We search 11 crystals that contain tantalum for a formation energy of -3.12 eV/atom, within 0.10 eV/atom. The calculations use PBEsol in Quantum ESPRESSO. One candidate is done at a time.

The table lists the mean nearest-neighbour distance of each candidate. The values come from earlier calculations.

```
candidate              mean nearest-neighbour distance (Å)
TaAgW2 (Cmm2)                                       2.7200
TiTaGe2 (Pmmm)                                      2.7540
TaNbSi (P3m1)                                       2.5374
YTaSi2O8 (I-4m2)                                    1.7170
K2SrTa2O7 (I4/mmm)                                  2.1384
BaSrScTaO6 (P4/nmm)                                 2.1578
TaNb7N8 (Fmm2)                                      2.2090
Ti3Ta2NbC6 (P2/m)                                   2.1612
TiTaAl2 (Cmmm)                                      2.7959
TiTaSiC (R3m)                                       2.2687
TaRuSb (half-Heusler)                               2.6524
```

The choice rests on earlier results for crystals that contain tantalum. In these, the mean nearest-neighbour distance and the formation energy mostly rise together. The search begins with TiTaSiC, whose formation energy is -0.65 eV/atom. Too high. Next comes a crystal with a smaller mean nearest-neighbour distance, YTaSi2O8 (1.7170 Å). Result: -3.06 eV/atom. This crystal matches the target -3.12 eV/atom. The search stops after two runs.